This section looks at the density of Zr5HfN6 (C2/m). We look for the biaxial strain in the (100) plane where it equals 8.26 g/cm³, within 0.02 g/cm³. All runs use PBEsol in the unnamed plane-wave code. Only the following settings are possible for the runs: -1, 0, +1 and +2 %.

The first result, at 0 %, is 8.48 g/cm³.

The value so far is too high. We know that stretching a crystal usually lowers its density. So the next run used +2 %. It gave 8.26 g/cm³. So the target of 8.26 g/cm³ is met within the tolerance. It took two runs.